The target is a strain normal to the plane of −0.974 % for Hg2TeS (P-4m2), with an accepted deviation of 0.100 %. The required biaxial strain in the (001) plane is found from a series of PBE calculations in CP2K. Only the settings -1, -0.5, +0.5 and +1 % are available for runs.

Starting at +0.5 %, the first result is −0.699 %. The value obtained so far is too high. Since a crystal that is stretched in a plane usually gets thinner across it, the next run is made with +1 %, which gives −1.400 %. A setting within the tolerance is not found. The results for the adjacent settings +0.5 % and +1 % lie on either side of the target of −0.974 %, each outside the tolerance. Of the two, +0.5 % is closer, at −0.699 %. The target is estimated to be reached at about +0.70 % by a straight line between them.